The question addressed here is which of 8 single layers has a minimum direct gap of 1.89 eV, within 0.03 eV. The minimum direct gap is calculated with optB86b-vdW in VASP, one candidate at a time.

The following table lists the mean nearest-neighbour distance of the candidates, taken from earlier calculations.

| candidate | mean nearest-neighbour distance (Å) |
|---|---|
| GeBi2Te4 | 3.0387 |
| WS2 | 2.4140 |
| SnS | 2.5808 |
| SnSeS | 2.6454 |
| GeSe | 2.5468 |
| InSe | 2.6650 |
| BiSbTeSe2 | 2.9130 |
| BN | 1.4497 |

Earlier results for single layers show that those with a larger mean nearest-neighbour distance mostly have a smaller minimum direct gap. This guides the choice of candidates.

The first candidate is SnS, whose minimum direct gap comes out as 1.40 eV. Since the value is too low, a candidate with a smaller mean nearest-neighbour distance follows, namely GeSe with 2.5468 Å. The calculation gives 1.08 eV. Against the rule of thumb, GeSe lies further from the target than the previous candidate. The mean nearest-neighbour distance alone therefore does not determine the result, and the search proceeds. With the value too low, WS2 is chosen next for its smaller mean nearest-neighbour distance of 2.4140 Å. Its result is 1.90 eV. This crystal is the one looked for, and no further candidates need to be examined.